### Tuning the uniaxial stress of BaFe2As2 (I4/mmm) through the strain along [001] under uniaxial stress

This search looks for the strain along [001] under uniaxial stress at which the uniaxial stress of BaFe2As2 (I4/mmm) equals -0.42 GPa, with a tolerance of 0.09 GPa. The calculations are done with PBEsol in the unnamed plane-wave code. No setting other than -1.6, -0.8, +0.8 and +1.6 % is available for a run.

Run one is made at +0.8 % and gives 0.43 GPa.

So far the result is too high. It is known that more stretching needs more tensile stress. The search therefore moves to -1.6 %, which gives -0.90 GPa.

The last two runs, joined by a straight line, meet the target near -0.73 %. Of the available settings, -0.8 % is closest. It gives -0.45 GPa.

This meets the tolerance. The search is complete.

The following table summarises each run in turn, from first to last.

<table>
<tr><th>strain (%)</th><th>uniaxial stress (GPa)</th></tr>
<tr><td>0.8</td><td>0.43</td></tr>
<tr><td>-1.6</td><td>-0.90</td></tr>
<tr><td>-0.8</td><td>-0.45</td></tr>
</table>